Calculations with MACE-MPA-0 in MACE 0.3.16 are used to determine the pressure at which Al12NiAgRh2 (I4/mmm) has a change in volume per atom of -4.9 %, within 0.2 %. Calculations are available only at 2, 4, 6 and 8 GPa, so the question can be answered only for these settings.

A first calculation is made at 2 GPa and gives -1.8 %. Because the opening run at the extreme end of the range already produced a value above the target, the search could move in one direction only. At 6 GPa the result was -4.9 %. With this value inside the tolerance, no further runs are needed.